At which share of Fe replaced by Ni does Fe3Bi3S8 (R-3m) reach a volume per atom of 22.695 Å³, within 0.100 Å³? I worked this out with PET-OMat-S calculations in UPET. The setup allows runs at 0, 33.3, 66.7 and 100 %, but not at any other setting.

First I tried 66.7 % and got 21.261 Å³.

Too low, but with only one run I couldn't tell which way to move. A second run at 33.3 % gave 22.411 Å³.

Still short of the target after a step the right way, I tried 0 %, which gave 23.105 Å³.

Neither of the adjacent settings 0 % and 33.3 % gets within the tolerance, although 22.695 Å³ lies between what they give. The best of them is 33.3 %, with 22.411 Å³. By linear interpolation the target would be reached at about 20 %, which is not one of the available settings.